Which of 9 crystals of space group P-6m2 that contain indium has a density of 4.4 g/cm³, within 0.2 g/cm³? The density is calculated with PBEsol in the unnamed code, one candidate at a time. The known mean atomic masses of the candidates are listed below.

| candidate | mean atomic mass (u) |
|---|---|
| In2AuSn | 136.33 |
| In2CdSnO6 | 55.68 |
| InCu2Sb | 90.92 |
| InAg2Au | 131.88 |
| Ti6InSn | 65.09 |
| YGaIn2O6 | 48.43 |
| Be3In | 35.46 |
| InAlN2 | 42.45 |
| Eu6InAg | 141.81 |

Within crystals of space group P-6m2 that contain indium, mean atomic mass and density mostly rise together in earlier results, with a higher mean atomic mass giving a higher density. This guides which candidate comes next. Calculated first, InAlN2 gives a density of 5.6 g/cm³. That is too high, so a crystal with a lower mean atomic mass comes next: Be3In, with 35.46 u. It gives 4.4 g/cm³. Its result matches the target of 4.4 g/cm³ within the tolerance, and the search stops after two runs.